Identification among point defects in crystals that contain tellurium of a crystal with a given defect formation energy

From a set of 12 point defects in crystals that contain tellurium, a crystal with a defect formation energy of 3.54 eV (tolerance 0.10 eV) is sought. The calculations are carried out with LDA in CP2K, for one candidate at a time. Previous calculations give the following values of the maximum shift of a host atom for the candidates.

| candidate | crystal structure | defect | max. shift of a host atom (Å) |
|---|---|---|---|
| MoTeSe | P-6m2 | Se-on-Te antisite, −0.75% biaxial strain in the (0001) plane, cell of 24 atoms | 0.04 |
| Al4Te2SeS | P3m1 | Se-on-S antisite, cell of 32 atoms | 0.06 |
| Cd4Te3Se | R3m | Cd vacancy (site 1 of 2), −3% biaxial strain in the (111) plane, cell of 31 atoms | 0.39 |
| Sb2TeSeS | R3m | Te-on-S antisite, cell of 35 atoms | 0.15 |
| BiSbTe2Se | P1 | Se vacancy (next to 2 Bi and 1 Sb), cell of 29 atoms | 0.34 |
| TiMoTe4 | P-6m2 | F interstitial, +1.5% biaxial strain in the (0001) plane, cell of 25 atoms | 0.12 |
| GeBiSb3Te7 | P3m1 | Sb-on-Te antisite (site 7 of 7), cell of 36 atoms | 0.11 |
| Cd5Te2SeS2 | R3m | S interstitial, cell of 31 atoms | 0.95 |
| GeBi2Sb2Te7 | P3m1 | Bi-on-Sb antisite (site 1 of 2), cell of 36 atoms | 0.06 |
| Mo4Te3Se2S3 | Cm | Mo vacancy (next to 1 S, 2 Se and 3 Te), cell of 23 atoms | 0.54 |
| ZnCd5Te3Se3 | Cm | Cd vacancy (site 1 of 5), cell of 35 atoms | 0.47 |
| Sc2Ge2Te5 | P-3m1 | Ge interstitial, cell of 37 atoms | 0.22 |

In earlier results for point defects in crystals that contain tellurium, those with a larger maximum shift of a host atom have, for the most part, a higher defect formation energy. The selection of candidates takes this into account.

For the first candidate, the Se-on-Te antisite in MoTeSe, the calculation yields -0.86 eV. This lies below the target. With its larger maximum shift of a host atom of 0.54 Å, the Mo vacancy in Mo4Te3Se2S3 is calculated next and gives 3.60 eV. This lies within the tolerance around the target of 3.54 eV, so this crystal is the one sought. The search required two runs.